The mean nearest-neighbour distance of ScTeCl (single layer) depends on the biaxial strain in its plane. Target: 2.737 Å, tolerance 0.002 Å. Each run is a PBEsol calculation in Quantum ESPRESSO. The calculations cover 0, +1, +2 and +3 %. No other settings are available.

First run, at 0 %: 2.707 Å. The value so far is too low. Since stretching a crystal usually moves its atoms apart, the next setting is +1 %. It gives 2.717 Å. The last two points, joined by a straight line, hit the target near +3.0 %. Next run: +3 %. Result: 2.737 Å. This falls within the tolerance, and the search is done.